Adjusting biaxial strain in the (110) plane to reach a target effective hole mass in MgIn4HgS8 (F-43m)

To find the biaxial strain in the (110) plane that gives MgIn4HgS8 (F-43m) an effective hole mass of 1.07 mₑ (within 0.01 mₑ), we ran a series of r2SCAN calculations in the unnamed code. Keep in mind that the calculations are available at 0, +1.5, +3 and +4.5 % and at no other settings.

Starting at 0 %, we obtain 1.20 mₑ. Starting from an extreme setting, the first result was too high. Settings on that side are exhausted by definition, so we move inward to +1.5 %. The result there is 1.07 mₑ. This is acceptably close to the target of 1.07 mₑ, so the search is complete.